Problem: for SrAu5 (P6/mmm), which strain along [0001] under uniaxial stress brings the uniaxial stress to −0.8 GPa within 0.1 GPa? Each trial is a PET-OMat-S calculation in UPET. Runs are possible only at -1.5, -0.75, +0.75 and +1.5 %.

Start at −0.75 %: the result is −0.4 GPa. The value is too high. We know that more stretching needs more tensile stress, so −1.5 % is the setting to try, and it yields −0.8 GPa. This matches −0.8 GPa within the tolerance, which ends the search.